At which biaxial strain in the (001) plane does the volume per atom of TiNb2VSe8 (C2/m) reach 21.83 Å³, within 0.05 Å³? Calculations with MACE-MPA-0 in MACE answer this. Runs are possible only at -0.75, 0, +0.75 and +1.5 %.

The search begins with a run at -0.75 %, which gives 21.19 Å³. The current value is too low. The next setting follows from physics, because stretching a crystal usually gives it more volume. We choose 0 %. It yields 21.43 Å³. By a linear estimate, the target lies at about +1.25 %. The next run is at +1.5 %, the nearest available setting. It yields 21.92 Å³. The target is bracketed by the runs at 0 % and +1.5 %. We run at +0.75 % in between and get 21.67 Å³. The search ends without a match. Settings +0.75 % and +1.5 % are neighbours, and 21.83 Å³ falls between their results. Neither lies within the tolerance. Closest is +1.5 %, which gives 21.92 Å³. Interpolating between the two results gives about +1.23 %.